Which biaxial strain in the (0001) plane gives the maximum zone-centre phonon frequency without LO shift we want for Si5Ge3 (P3m1)

We want the biaxial strain in the (0001) plane at which Si5Ge3 (P3m1) has a maximum zone-centre phonon frequency without LO shift of 493.70 cm⁻¹, to within 0.80 cm⁻¹. To find it we run PBEsol in GPAW at several settings. The setup allows runs at -1.5, -1, -0.5 and 0 % and at nothing in between.

We start at 0 % and get 482.35 cm⁻¹. Because the first run already used an extreme setting and its value was too low, the search can only move in one direction. We tried −1 % next, which gives 493.19 cm⁻¹. This is within the tolerance, and the search is complete after two runs.